The aim of this search is to find the biaxial strain in the (0001) plane at which the in-plane stress of Mg2ScSe3F (P-6m2) reaches -4.5 GPa, within 0.7 GPa. Each run is a PBEsol calculation in VASP. The set of settings for which runs can be carried out is fixed to -3, -1.5, +1.5 and +3 %.

The first run, at +3 %, gives 4.8 GPa. So far the value is too high. It is known that more stretching needs more tensile stress, and this points to -1.5 % as the next setting. The run there returns -2.9 GPa. A linear estimate from the last two results places the target near -2.4 %. The next run is therefore at -3 %, the closest setting available, and it gives -6.2 GPa. The target of -4.5 GPa lies between the results for -3 % and -1.5 %, which are neighbouring settings, but neither result is within the tolerance. The closest is -1.5 %, with -2.9 GPa. A straight line between the two results reaches the target at about -2.2 %.